The share of Sr replaced by Ca at which SrO (rock salt) attains a mean nearest-neighbour distance of 2.4863 Å, within 0.0090 Å, is sought through calculations with PBEsol in VASP. The runs are restricted to 0, 25, 50, 75 and 100 %.

Run one, at 100 %, gives 2.3880 Å.

Since the result at the extreme setting was already too low, the search continues on the one remaining side with 50 %, which gives 2.4855 Å. The result matches the target of 2.4863 Å within the tolerance, so the search ends after two runs.